Among 13 crystals that contain lithium, I look for one whose minimum direct gap is 2.62 eV within 0.10 eV. Each candidate gets its own SCAN calculation in VASP 6.6.1. The crystal structures used here had been relaxed beforehand with r2SCAN.

The table below lists the mean atomic mass of each candidate, which is already known.

```
candidate            mean atomic mass (u)
LiInSe2 (I4/mcm)                    69.93
LiGaO2 (Pna2_1)                     27.17
NaLiSe2 (P6_3/mmc)                  46.97
LiHf2AlO6 (P4/mmm)                  48.69
NaLiH2S2 (Pm)                       16.01
LiGa3As2Se2 (P-4m2)                 65.49
Li2PtCl6 (Fm-3m)                    46.85
LiInSe2 (I-42d)                     69.93
NaLiTe2 (P6_3/mmc)                  71.28
LiAuBr2 (R-3m)                      90.93
NaLiO2 (P6_3/mmc)                   15.48
CsLiMoS4 (F-43m)                    52.01
Li2HgSiTe4 (I-42m)                  94.12
```

Earlier results for crystals that contain lithium show that those with a higher mean atomic mass mostly have a smaller value of minimum direct gap. I use this to choose the next candidate.

1. For LiGa3As2Se2, the first candidate, the minimum direct gap comes out as 1.05 eV.
2. Below the target. A crystal with a lower mean atomic mass comes next, LiGaO2 with 27.17 u, giving 3.79 eV.
3. A linear estimate from the last two results gives a mean atomic mass of roughly 43.53 u. The closest remaining candidate is Li2PtCl6 (46.85 u), which yields 1.95 eV.

After three runs, I stopped the search at this point. The results so far and the rule guiding the search place the wanted crystal at a mean atomic mass between 27.17 u and 46.85 u, yet none of the candidates I have not tried falls in that interval. The closest result was that of Li2PtCl6, at 1.95 eV.